Among 13 crystals that contain molybdenum, the aim was to find one with a shear modulus of 88.6 GPa within 4.0 GPa. The shear modulus was calculated for one candidate at a time with PBEsol in the unnamed code.

The table below gives the formation energy for each candidate, as obtained in previous calculations.

| candidate | structure | formation energy (eV/atom) |
|---|---|---|
| IrMo | R-3m | -0.12 |
| TaReMoP3 | P-6 | -0.70 |
| TiMo3 | Cmmm | -0.07 |
| Nb3MoN4 | P-6m2 | -1.06 |
| Ta2MoCN2 | Amm2 | -0.87 |
| TaMo2 | P-3m1 | -0.11 |
| NbMo2Si6 | C222 | -0.60 |
| NbMoSi4 | C2/m | -0.58 |
| W3MoN4 | P-6m2 | -0.35 |
| NiMo3 | Cu3Au type | 0.09 |
| Al2RhMo | P4/mmm | -0.50 |
| WMo5N6 | C2/m | -0.57 |
| WMoSi2Ge2 | Cmmm | -0.30 |

Earlier results for crystals that contain molybdenum showed that those with a higher formation energy mostly had a lower shear modulus. This guided the choice of candidates. The initial candidate, TaReMoP3, gave a shear modulus of 136.8 GPa. As the last result was too high, the search moved to a higher formation energy and took W3MoN4 (-0.35 eV/atom), giving 169.8 GPa. The result of W3MoN4 did not follow the expected trend and moved away from the target. This indicated that the formation energy did not account for everything, and the search proceeded. The next candidate, TiMo3, was chosen for its higher formation energy of -0.07 eV/atom, because the previous value was too high. It gave 93.5 GPa. The value was above the target. A crystal with a higher formation energy, NiMo3 at 0.09 eV/atom, was calculated next and yielded 86.8 GPa. This matched the target of 88.6 GPa within the tolerance, so this crystal was the one being looked for.